The candidates are 11 point defects in crystals that contain scandium. The goal is a defect formation energy of −2.92 eV, within 0.40 eV. We calculate the defect formation energy of one candidate after another, with PET-OMat-S in UPET. Earlier calculations give the outward shift of the neighbours of each candidate. The table lists them.

```
candidate	crystal structure	defect	mean outward shift of neighbours (Å)
ScBiSb2Te6	–	Te vacancy (site 2 of 6), sheet, cell of 19 atoms	-0.113
Ba3Sc2HfO9	P-3m1	Hf-on-Sc antisite, cell of 30 atoms	-0.025
ScAl3N4	Pm-3m	Al vacancy, cell of 31 atoms	0.158
Sc7AlN8	P2/m	Sc vacancy (site 2 of 5), cell of 31 atoms	0.119
ScAlIn2O6	R3	Al-on-In antisite (site 2 of 2), cell of 40 atoms	-0.182
MgSc2Ga2	P4/mbm	Mg-on-Sc antisite, cell of 30 atoms	0.012
ScAlInN3	P3m1	In vacancy, cell of 23 atoms	0.093
Sc3AlN4	R-3m	N vacancy (next to 3 Al and 3 Sc), cell of 31 atoms	0.076
ScAlGaInN4	P2/m	Sc-on-In antisite, cell of 32 atoms	-0.041
YSc2AlN4	P2	Al-on-Y antisite (site 2 of 2), cell of 32 atoms	-0.117
Sc2Te2Se	–	Se-on-Te antisite (6-fold site), sheet, cell of 35 atoms	-0.106
```

For point defects in crystals that contain scandium, those with a larger outward shift of the neighbours mostly have a higher defect formation energy. This guides the choice.

1. The calculation for the Al vacancy in ScAl3N4 comes first. It gives a defect formation energy of 6.52 eV.
2. Above the target. The next candidate, the Se-on-Te antisite in Sc2Te2Se, has a smaller outward shift of the neighbours of −0.106 Å. It gives −0.64 eV.
3. This is too high, so we need a smaller outward shift of the neighbours. The Al-on-In antisite in ScAlIn2O6 has −0.182 Å. Its result is −3.05 eV.

This crystal matches the target. The search ends.